Finding the biaxial strain in the (001) plane that gives Hf2Au (I4/mmm) a chosen density of states near the Fermi level

In this example, the question is at which biaxial strain in the (001) plane the density of states near the Fermi level of Hf2Au (I4/mmm) reaches 0.41 states/eV per atom, within 0.01 states/eV per atom. To answer it, we run calculations with PBE in GPAW 26.7.0. For this question, the allowed settings are 0, +1.5, +3 and +4.5 %. A run at any other setting is not possible.

At 0 %, the first run comes out at 0.36 states/eV per atom. Because we started at an extreme setting and the result was too low, there is only one direction left to go. Next comes +3 %, which gives 0.49 states/eV per atom. A straight line through the last two runs reaches the target at about +1.2 %. The nearest available setting is +1.5 %, which gives 0.40 states/eV per atom. Since this lies within the tolerance, no further runs are needed.